At which share of Al replaced by Sc does the volume per atom of MgZnAl4O8 (F-43m) reach 11.822 Å³, within 0.100 Å³? Calculations with PBEsol in VASP answer this. Only the settings 0, 25, 50, 75 and 100 % are available for runs.

Starting at 50 %, the result is 10.671 Å³. To find the direction from a result that is too low, a second run is made at 0 %, giving 9.495 Å³.

Drawing a straight line through the last two runs puts the target at about 99 %. The run at 100 %, nearest to it, gives 11.845 Å³. With this result inside the tolerance, the search for 11.822 Å³ is complete.